The question here is at which pressure the lattice parameter a of LaYMgO4 (I4mm) reaches 3.7810 Å, within 0.0030 Å. Calculations with PBEsol in VASP are used to answer it. Calculations are available only at the following settings: 0, 2, 4 and 6 GPa.

A first calculation at 6 GPa yields 3.7666 Å.

The value so far is too low. Since pressure usually shortens the lattice parameters, the next setting to try is 4 GPa, which gives 3.7827 Å.

That is close enough to the target of 3.7810 Å, and the search stops.